GaInSe2 (single layer): biaxial strain in its plane needed for a given band gap

At which biaxial strain in its plane does the band gap of GaInSe2 (single layer) reach 1.9 eV, within 0.1 eV? HSE06@PBE calculations in GPAW answer this. The geometries were relaxed with PBEsol prior to these calculations. The entries for this crystal cover 0, +1.2, +2.4 and +4.8 % and no other settings.

The first run, at 0 %, gives 2.4 eV.

Because the first run, at the end of the range, gave too high a value, all remaining candidates lie on one side. The next is +1.2 %, with a result of 2.2 eV.

Drawing a straight line through the last two runs puts the target near +3.0 %. The closest available setting is +2.4 %, which gives 1.9 eV.

This satisfies the tolerance. No more settings are tried.